### Progress on finding the pressure that gives WSiGe (I4mm) the wanted volume per atom

For WSiGe (I4mm) we set out to find the pressure at which its volume per atom reaches 13.62 Å³, within 0.07 Å³, by calculation with PBEsol in the unnamed code. The set of settings we were able to run comprises 0, 3, 6 and 12 GPa and nothing else.

Our starting point was 12 GPa, where the calculation gave 13.42 Å³.

The value obtained so far was too low, and since pressure lowers the volume per atom, the search moved to 6 GPa, which gave 13.75 Å³. With the neighbouring settings 6 GPa and 12 GPa bracketing the target of 13.62 Å³ but neither result within the tolerance, the search concluded without success. Of the two, 6 GPa came nearest, at 13.75 Å³. Linear interpolation between them gives an estimate of about 8.4 GPa.